### Picking out one of the crystals that contain carbon by its minimum direct gap

The search covers 13 crystals that contain carbon, looking for a minimum direct gap of 3.086 eV within 0.200 eV, and each candidate is calculated individually with PBE0@PBE in GPAW 26.7.0. The geometries used here come from an earlier relaxation with PBE.

The table below gives the mean atomic mass of each candidate, which is already available.

```
candidate,structure,mean atomic mass (u)
SiCO4,C222_1,17
Si2PbC3,Imm2,50
SiC,wurtzite,20
GeSnC14,P-4m2,22
TaGaC2,R3m,69
CaCO3,Pnma,20
CsAuC2N2,R-3,64
SnCO4,I-4,32
PbCO3,Pnma,53
SnC,zinc blende,65
Ge2CO6,C2,28
HfC,P6_3mc,95
SiC5N8,I-4,14
```

Among crystals that contain carbon, earlier results indicate that a higher mean atomic mass usually goes with a smaller minimum direct gap. That trend is used to guide the search.

For the first candidate, PbCO3, the calculated minimum direct gap is 5.187 eV. As the result lies above the target, the search continues with TaGaC2, where the mean atomic mass is higher at 69 u, and obtains 3.133 eV. This is the crystal we were looking for, so the search stops here.